**Searching over biaxial strain in the (110) plane for a target volume per atom in CuPN2 (I-42d)**

For CuPN2 (I-42d), we look for the biaxial strain in the (110) plane that gives a volume per atom of 9.45 Å³ (within 0.01 Å³). Calculations with r2SCAN+D3(BJ) in the unnamed plane-wave code will tell us. Runs are possible at -2.4, -1.6, -0.8 and 0 %, and at no other setting.

We start at -1.6 %. The result is 9.27 Å³. We are too low at the moment. Recall that stretching a crystal usually gives it more volume. This points us to -0.8 %, which gives 9.36 Å³. A linear estimate gives about 0.00 %. We pick 0 %, the closest available setting. The run gives 9.45 Å³. This is close enough to the target of 9.45 Å³. We stop here.